## Which share of B replaced by Zn gives the wanted lattice parameter a for BN (zinc blende)

This search looks for the share of B replaced by Zn that gives BN (zinc blende) a lattice parameter a of 3.710 Å. The tolerance is 0.010 Å. Each run uses MACE-MPA-0+D3(BJ) in MACE. Settings are fixed in advance. They are 0, 3.7, 6.25 and 12.5 %, and runs are possible at these only.

The opening run uses 6.25 %. It yields 3.674 Å. The result lies below the target. A second setting is needed to see the trend. At 3.7 %, the value is 3.651 Å.

The last two runs define a straight line. It meets the target near 10.2 %. The run is made at 12.5 %, the nearest setting, and gives 3.730 Å. Settings 6.25 % and 12.5 % are adjacent. One result lies above 3.710 Å and the other below. Neither falls within the tolerance. The search stops here. The nearest result is 3.730 Å, from 12.5 %. A straight-line estimate for the target is about 10.3 %.